Among 13 crystals of space group P-6m2 that contain copper, we look for one with a longitudinal speed of sound of 4.80 km/s within 0.04 km/s, calculating candidates one at a time with EAM in LAMMPS. The known mean atomic mass of the candidates is as follows:

| candidate | mean atomic mass (u) |
|---|---|
| CoCu3 | 62 |
| Cu7Ag | 69 |
| Co5Cu3 | 61 |
| CoCu7 | 63 |
| Co3Cu | 60 |
| Al3Cu5 | 50 |
| CoCuAg2 | 85 |
| Co3Cu5 | 62 |
| NiCu6Pt | 79 |
| Co2CuAg | 72 |
| CoCu2Ag | 73 |
| Co2NiCu | 60 |
| Cu7Au | 80 |

Among crystals of space group P-6m2 that contain copper, a higher mean atomic mass has mostly gone with a lower longitudinal speed of sound in earlier results. The choice is guided by this. We start with Co2CuAg, whose longitudinal speed of sound comes out as 4.65 km/s. The value falls short of the target, so Cu7Ag, with a lower mean atomic mass of 69 u, comes next and gives 4.57 km/s. Contrary to the rule of thumb, the result moved away from the target with Cu7Ag. Factors other than the mean atomic mass play a role, and we go on. A lower mean atomic mass should raise the result, so CoCu7 (63 u) is calculated next, giving 4.82 km/s. This is the crystal sought, and the search ends.